The aim is to determine the biaxial strain in the (0001) plane for which Y3AlO6 (R3) attains an in-plane stress of −2.4 GPa, within a tolerance of 0.5 GPa. The calculations are carried out in the chgnet package with CHGNet 0.3.0. Calculations are available only at the following settings: -1.6, -0.8, +0.8 and +1.6 %.

At +0.8 %, the initial calculation yields 2.2 GPa. So far the result is too high. It is known that more stretching needs more tensile stress. The search therefore moves to −0.8 %, which yields −2.3 GPa. This lies within the tolerance around the target of −2.4 GPa, and the search ends after two runs.